At which pressure does AlCdS2Cl (P2/m) reach a minimum direct gap of 2.19 eV, within 0.01 eV? This is answered with r2SCAN calculations in GPAW. Only the settings 0, 1.5, 3 and 4.5 GPa are available for calculation.

The first run, at 0 GPa, gives 2.09 eV.

A value that is too low at the end of the range leaves only one direction open. This was the case for the first run. The next run used 1.5 GPa. The calculation gave 2.18 eV. This is within the tolerance. The search is complete.